At what pressure does the volume per atom of LuYSi2O7 (C2) come to 12.53 Å³, within 0.03 Å³? This is answered by calculations with PBEsol, carried out in GPAW. The settings covered by the runs are 0, 1.5, 3, 4.5 and 6 GPa. No other settings can be checked with this data.

A first run is made at 1.5 GPa. It gives 12.65 Å³.

Because pressure lowers the volume per atom, a value that is too high tells us which side to search next. The next setting is 3 GPa, with a result of 12.53 Å³.

Since this falls within the tolerance, the search is complete.